Which of 11 crystals that contain oxygen has a mean nearest-neighbour distance of 2.0711 Å, to within 0.0100 Å? Each candidate is calculated in turn with SevenNet-l3i5 in SevenNet 0.13.0. For each candidate, the mean atomic mass is known in advance:

```json
[
  {"candidate": "Ag2AuAsO4 (I-42m)", "mean atomic mass (u)": 68.95},
  {"candidate": "BaSrZrHfO6 (P4mm)", "mean atomic mass (u)": 59.07},
  {"candidate": "Sn3PbO8 (Immm)", "mean atomic mass (u)": 57.61},
  {"candidate": "NaAgO (half-Heusler)", "mean atomic mass (u)": 48.95},
  {"candidate": "Ti2MnCdO6 (R-3)", "mean atomic mass (u)": 35.91},
  {"candidate": "Na2Nb2S3O3 (R3)", "mean atomic mass (u)": 37.60},
  {"candidate": "ZnO (wurtzite)", "mean atomic mass (u)": 40.69},
  {"candidate": "KLaTi2O6 (P4/mmm)", "mean atomic mass (u)": 36.97},
  {"candidate": "CaGe2O5 (C2/c)", "mean atomic mass (u)": 33.17},
  {"candidate": "ZrHfO4 (P2_1/m)", "mean atomic mass (u)": 55.62},
  {"candidate": "Li2NbAsO6 (R3)", "mean atomic mass (u)": 27.77}
]
```

Candidates are picked using a trend seen in earlier results for crystals that contain oxygen, where a higher mean atomic mass mostly goes with a larger mean nearest-neighbour distance. The first candidate is Sn3PbO8, with a mean nearest-neighbour distance of 2.1015 Å. Since this lies above the target, the next candidate is ZrHfO4, with a lower mean atomic mass of 55.62 u. It gives 2.0721 Å. This is the crystal that matches 2.0711 Å, so the search finishes here.